The question is which of 9 crystals of the NiAs type reaches a minimum optical phonon frequency of 174.67 cm⁻¹, to within 4.00 cm⁻¹. Each candidate is calculated in turn using r2SCAN in the unnamed plane-wave code.

The table below lists the mean nearest-neighbour distance of every candidate, taken from earlier calculations.

```
candidate  mean nearest-neighbour distance (Å)
TaS                                      2.514
NbS                                      2.524
NbN                                      2.210
PtSn                                     2.744
NiS                                      2.364
RhPb                                     2.751
VS                                       2.379
RhSn                                     2.677
CdAu                                     2.789
```

The choice was guided by earlier results for crystals of the NiAs type, among which those with a larger mean nearest-neighbour distance mostly have a lower minimum optical phonon frequency.

We start with NiS, which gives a minimum optical phonon frequency of 99.67 cm⁻¹. Because this is too low, we move to a smaller mean nearest-neighbour distance and calculate NbN, whose mean nearest-neighbour distance is 2.210 Å. This gives 175.12 cm⁻¹. The result matches the target of 174.67 cm⁻¹ within the tolerance, so this crystal is the one sought.